# The share of Ti replaced by Sb at which TiO2 (Pnma) reaches a target lattice parameter b

We searched for the share of Ti replaced by Sb at which the lattice parameter b of TiO2 (Pnma) equals 3.0167 Å to within 0.0040 Å. All runs used SevenNet-0 as implemented in SevenNet. The calculations are limited to 0, 6.25, 12.5 and 25 %.

At 25 %, the first calculation gave 3.0504 Å.

Starting at the limit of the range, the first run gave too high a value. The remaining settings all lie on one side of it. Of these, 12.5 % comes next. Its run gives 3.0186 Å.

This meets the tolerance. In total, the search required two runs.